**Finding the share of Ge replaced by Si that gives Pd2Ge (P-62m) a chosen formation energy**

Using PBEsol in VASP 6.6.1, we search for the share of Ge replaced by Si at which the formation energy of Pd2Ge (P-62m) equals -0.76 eV/atom, give or take 0.01 eV/atom. Since calculations could be done at 0, 33.3, 66.7 and 100 % only, the question must be answered among these values.

A first calculation at 0 % yields -0.58 eV/atom.

Too high at the outermost setting: the remaining candidates all lie on one side. Moving to 33.3 %, we obtain -0.63 eV/atom.

Moving in the same direction again, to 100 %, gives -0.76 eV/atom.

Since this is within the tolerance of the target value, the search is complete after three runs.